This search targets a mean nearest-neighbour distance of 2.1434 Å (within 0.0020 Å) for ZrTi2VC4 (Pmmm), varying the biaxial strain in the (001) plane. All runs use PET-MAD-S 1.6 in UPET. Runs can be performed at -3.6, -2.4, -1.2 and 0 %, but not at any intermediate setting.

We start at -2.4 %, which gives 2.1301 Å. Because stretching a crystal usually moves its atoms apart, a value that is too low points toward -1.2 %. That run gives 2.1422 Å. This is within the tolerance, so the search ends here after two runs.